This example searches 14 crystals of space group P6/mmm for a bulk modulus of 262 GPa, within 10 GPa. Using GPAW with PBEsol, we calculate the candidates one by one. We begin with what is already known. Earlier calculations provide the formation energy for every candidate, and these values are collected here.

```
candidate	formation energy (eV/atom)
LiGa2	-0.23
YGa2	-0.70
AlB2	-0.07
TlBi2	-0.01
HfB2	-1.08
VB2	-0.78
MoB2	-0.35
NbB2	-0.80
Na2Tl	-0.07
Li2Pt	-0.47
NaZn2	0.10
SrAl2	-0.20
SrIn2	-0.45
InBi2	0.03
```

In earlier results for crystals of space group P6/mmm, the formation energy and the bulk modulus have mostly moved in opposite directions, so that a higher formation energy usually means a lower bulk modulus. We follow this pattern when choosing the next candidate.

For the first candidate, SrIn2, the bulk modulus is 37 GPa. As the value falls short of the target, a crystal with a lower formation energy is chosen next. This is HfB2, at -1.08 eV/atom, and the result is 265 GPa. So the answer is HfB2, with a value of 265 GPa. The search needed two runs.